### Finding the biaxial strain in the (100) plane at which CoPtRuSi6 (Imm2) reaches a given density

At which biaxial strain in the (100) plane does the density of CoPtRuSi6 (Imm2) come to 6.680 g/cm³, to within 0.009 g/cm³? We answer this question with LAK calculations in VASP 6.6.1. Only the settings -0.75, 0, +0.75 and +1.5 % may be used for runs. Intermediate values are not accessible.

The calculation at 0 %, our starting point, gives 6.743 g/cm³.

Because stretching a crystal usually lowers its density, a result that is too high tells us on which side of the current setting to look. The next run uses +1.5 % and yields 6.619 g/cm³.

A linear estimate from the last two results places the target near +0.76 %. We therefore run at +0.75 %, the nearest setting available, and obtain 6.682 g/cm³.

This agrees with the target within the tolerance, and the search concludes.